Finding the strain along [0001] under uniaxial stress that gives ZnS (R3m) a chosen mean nearest-neighbour distance

The question is this. At which strain along [0001] under uniaxial stress does the mean nearest-neighbour distance of ZnS (R3m) reach 2.346 Å, within 0.001 Å? We answer it with calculations using PET-OMat-S in UPET. Runs can only be made at -1.5, -0.75, 0, +0.75 and +1.5 %.

The first run, at +1.5 %, gives 2.362 Å. Here the result is too high. Since stretching a crystal usually moves its atoms apart, we can tell where to look rather than guess. The next run uses 0 %, and it yields 2.359 Å. Still short of the target, we push on in the same direction. At −0.75 % the value is 2.353 Å. A linear estimate from the last two runs puts the target at about −1.63 %. The closest setting we can use is −1.5 %, and it gives 2.346 Å. This is within the tolerance of the target, so the search ends after four runs.